# Screening crystals of three elements for a target formation energy

One of 15 crystals of three elements is wanted whose formation energy is 1.039 eV/atom within 0.090 eV/atom. The formation energy comes from PBEsol runs in Quantum ESPRESSO, one crystal per run.

The table gives the known mean atomic mass of every candidate.

```
candidate         structure  mean atomic mass (u)
ZrHf4N5                I4/m                  87.5
SiPb2C                  R3m                 113.6
In3BSb4               P-43m                 105.3
Zn3CdTe4                 Cm                 102.4
Li7HfO6                  R3                  23.1
Ag2PdBr4             P4/mmm                  91.7
SiPbO3     cubic perovskite                  56.7
Ba3LaSi8               Cmmm                  64.6
TiNbS4                 R-3m                  44.8
PdSeS                P2_1/c                  72.5
AlRhIr                 P3m1                 107.4
Ni3PtGe4                 Pm                  82.7
FeNiPt2              P4/mmm                 126.2
TiNi2Cu             Heusler                  57.2
ZnCd2Pt              P4/mmm                 121.3
```

Earlier results for crystals of three elements show that those with a higher mean atomic mass mostly have a higher formation energy. This guides the choice of candidates.

1. The calculation for TiNbS4, the first candidate, yields -0.926 eV/atom.
2. Below the target. Next is SiPb2C, whose mean atomic mass is higher at 113.6 u, with a result of 1.100 eV/atom.

That is the crystal sought. Search complete after two runs.